**Pressure as a route to a target volume per atom in Ti2NbW3N6 (P3m1)**

Calculations with MACE-MPA-0 in MACE serve to find the pressure that brings the volume per atom of Ti2NbW3N6 (P3m1) to 10.03 Å³, to within 0.01 Å³. Calculations are available only at 0, 2.5, 5, 7.5 and 10 GPa, so the answer must be chosen from these settings.

The search begins at 0 GPa with a value of 10.09 Å³. The value so far is too high. Since pressure lowers the volume per atom, the next run uses 5 GPa, which gives 9.97 Å³.

A linear estimate from the last two results puts the target at about 2.5 GPa, so the run is made at 2.5 GPa, the closest setting available, and gives 10.03 Å³. This meets the target of 10.03 Å³ within the tolerance, and no further runs are needed.